To find which of 11 crystals of space group I-42m has a minimum direct gap within 0.100 eV of 3.715 eV, I calculated the candidates in turn with HSE06@PBE, using GPAW 26.7.0. I should mention that the geometries were relaxed beforehand with PBE. The table below gives the mean atomic mass of each candidate, known before the search.

| candidate | mean atomic mass (u) |
|---|---|
| BaSn2PbO6 | 68 |
| K3NbO8 | 28 |
| Rb3NbS4 | 60 |
| LiLaSn2O6 | 48 |
| Ga4As3P | 67 |
| KLaSn2O6 | 51 |
| LaYAl2O6 | 38 |
| NaLaSn2O6 | 50 |
| LaGa2BiO6 | 58 |
| ZnBe3O4 | 20 |
| RbZr2InO6 | 48 |

For crystals of space group I-42m, previous results suggest that a higher mean atomic mass tends to mean a smaller minimum direct gap, and I picked candidates accordingly.

For LaYAl2O6, my first calculation, I got 5.433 eV. That was too high. I tried LaGa2BiO6 next, with a mean atomic mass of 58 u, which is higher, and found 3.882 eV. The last two points, on a straight line, suggest a mean atomic mass of about 60 u. Among those left, Rb3NbS4 is nearest with 60 u. It came out at 3.673 eV. That makes this the crystal I was after, matching 3.715 eV closely enough.